# Search among crystals with the zinc-blende structure for a given band gap

Target: a band gap of 1.097 eV, within 0.040 eV. Candidates: 8 crystals with the zinc-blende structure. Method: PBEsol+D3 in PySCF, one candidate at a time. The crystal structures were relaxed with PBEsol before these calculations.

Candidates and their known mean atomic mass:

| candidate | mean atomic mass (u) |
|---|---|
| CuCl | 49.50 |
| InSb | 118.29 |
| SiC | 20.05 |
| AlSb | 74.37 |
| CdTe | 120.00 |
| CdS | 72.23 |
| SnC | 65.36 |
| ZnSe | 72.18 |

The choice follows a trend seen in earlier results for crystals with the zinc-blende structure. When the mean atomic mass is higher, the band gap is mostly smaller.

We start with CdTe. It gives 0.602 eV. Below the target, so we move to a lower mean atomic mass. AlSb has 74.37 u and gives 1.077 eV. This crystal is the match. The search took two runs.